## Adjusting the pressure to reach a target minimum direct gap in GeC (R-3m)

We look for the pressure at which GeC (R-3m) has a minimum direct gap of 0.77 eV. A result within 0.03 eV of this counts as a match. All runs use PBE+D3(BJ) in VASP 6.6.1. Before we look for an answer, keep in mind that calculations can only be run at a fixed set of settings, namely 0, 1.5, 3 and 6 GPa.

We begin at 0 GPa. This first run gives 0.97 eV.

With 1.5 GPa, the next run gives 0.78 eV. We chose this setting because the first run, made at one end of the range, gave a value that was too high, which leaves only the settings on one side.

That result lies within the tolerance, and we can stop here. The search took two runs.